## Lattice parameter a of VGe2Sb (P3m1) as a function of pressure

For VGe2Sb (P3m1), the lattice parameter a is to be brought to 3.822 Å within 0.008 Å by choosing the pressure. Runs use rev-vdW-DF2 in VASP. The choice is restricted to 0, 2, 4 and 6 GPa.

A first run is made at 0 GPa. It gives 3.928 Å.

The value so far is too high. Since pressure usually shortens the lattice parameters, the next setting is 4 GPa, on the side this points to. It gives 3.826 Å. That is within the tolerance, so the search ends here.